The task here is to find the pressure at which the change in volume per atom of In2O3 (Ia-3) comes to -5.18 %, within 0.20 %. We answer it by calculation with MACE-MPA-0 in MACE. Calculations are available only at the following settings: 3, 6, 9 and 12 GPa.

Starting at 3 GPa, we find -1.94 %. A value that is too high at the very edge of the range leaves only one side to search. Of the settings on that side, 6 GPa comes next. It gives -3.67 %. A straight line through the last two runs reaches the target at about 8.6 GPa. The nearest setting available is 9 GPa, which gives -5.24 %. This is close enough to the target, and no further run is needed.